Films with (110) faces that contain selenium: identification of a crystal with a specified minimum direct gap

A crystal with a minimum direct gap of 0.90 eV (tolerance 0.05 eV) is sought among 8 films with (110) faces that contain selenium. Each candidate is calculated in turn, using PBE in the unnamed plane-wave code. The table below lists the mean nearest-neighbour distance for each candidate, as obtained in earlier calculations.

\begin{tabular}{lrrr}
\hline
candidate & crystal structure & film & mean nearest-neighbour distance (Å) \\
\hline
InCuSe2(110) & I-42d & 6.2 Å & 2.4350 \\
SnSe2(110) & I-42d & 8.9 Å & 2.4977 \\
PbSe(110) & rock salt & 11.0 Å & 2.9868 \\
HfPtSe2S2(110) & Imm2 & 10.6 Å & 2.4578 \\
ZnSe(110) & zinc blende & 18.3 Å & 2.4544 \\
AlAgSe2(110) & I-42d & 4.3 Å & 2.4098 \\
Pb5Se3S2(110) & C2/m & 16.4 Å & 2.8704 \\
CdSe(110) & – & 9 Å, Se at the surface & 2.6251 \\
\hline
\end{tabular}

For films with (110) faces that contain selenium, a larger mean nearest-neighbour distance has mostly been found together with a smaller minimum direct gap in earlier results. The next candidate was selected on this basis.

For AlAgSe2(110), taken first, the minimum direct gap is found to be 2.94 eV.

Since the result is too high, PbSe(110) follows, its mean nearest-neighbour distance being larger at 2.9868 Å. It gives 0.22 eV.

Linear estimate: mean nearest-neighbour distance about 2.8426 Å. The closest remaining candidate is Pb5Se3S2(110), at 2.8704 Å. Result: 0.94 eV.

This matches the target within the tolerance, and the search ends with this crystal.